**Searching films that contain calcium for a chosen ionisation energy**

The aim was to find, among 15 films that contain calcium, one whose ionisation energy is 7.989 eV to within 0.200 eV, calculating candidates one after another with PBE in VASP.

Earlier calculations provide the band gap for the candidates, as summarised in the table.

| candidate | crystal structure | film | band gap (eV) |
|---|---|---|---|
| CaF2(111) | fluorite | 9.6 Å | 6.6 |
| CaMgS2(001) | – | 10 Å, Ca at the surface | 2.6 |
| CaCdF4(101) | P4/mmm | 12.7 Å | 4.1 |
| Sr3Ca6BiAs2P3(110) | – | 9 Å, As at the surface | 0.2 |
| KCaCO3F(11-20) | P-6m2 | 7.7 Å | 3.8 |
| CaTiTeO2(11-20) | P3m1 | 5.5 Å | 0.8 |
| SrCaH4(100) | Pmn2_1 | 7.5 Å | 3.1 |
| Na6Ca2HgO6(110) | – | 7 Å, Ca at the surface | 0.7 |
| CaHF(110) | half-Heusler | 7.7 Å | 4.0 |
| CaZn2As2(11-20) | P-3m1 | 4.2 Å | 1.5 |
| Ca4AsPI2(010) | C2/m | 8.7 Å | 1.4 |
| CaMg2Bi2(0001) | P-3m1 | 15.2 Å | 0.5 |
| CaAl2Si2(11-20) | P-3m1 | 8.3 Å | 0.4 |
| CaZn2Sb2(11-20) | P-3m1 | 9.0 Å | 0.7 |
| CaZrPN(11-20) | R3m | 7.1 Å | 0.8 |

For films that contain calcium, earlier results show a higher ionisation energy mostly where the band gap is larger, so this trend guides the search. We started with CaHF(110), which gives 4.957 eV. The value is below the target, and the next candidate therefore has a larger band gap. For CaF2(111), with 6.6 eV, the result is 8.036 eV. The result falls within the tolerance, so this is the crystal the search was looking for.